Target: transverse speed of sound = 2.1 km/s ± 0.1 km/s. Candidates: 8 crystals that contain scandium. Method: PBEsol in the unnamed plane-wave code, one candidate per run.

The table lists the volume per atom of each candidate as obtained in earlier calculations.

| candidate | volume per atom (Å³) |
|---|---|
| ScInTe2 (R-3m) | 29.0 |
| ScNiGe (P-62m) | 15.0 |
| ScCuTe2 (I-42d) | 29.4 |
| Th3ScAs4 (Pm-3m) | 25.3 |
| Y2ScAlN4 (Cm) | 12.3 |
| Sc2GaCu (P4/mmm) | 17.4 |
| YSc2BN4 (I4/mmm) | 11.3 |
| Y2ScGaN4 (Pm) | 14.9 |

In earlier results for crystals that contain scandium, the transverse speed of sound mostly falls as the volume per atom rises: a larger volume per atom goes with a lower transverse speed of sound. The candidates are chosen accordingly. Calculation begins with Sc2GaCu, which gives 2.9 km/s. The result exceeds the target. The next candidate has a larger volume per atom: Th3ScAs4 (25.3 Å³), giving 2.4 km/s. Too high. Next: ScInTe2, with a larger volume per atom (29.0 Å³). Result: 2.0 km/s. The tolerance is met, and this crystal is the one looked for. The search took three runs.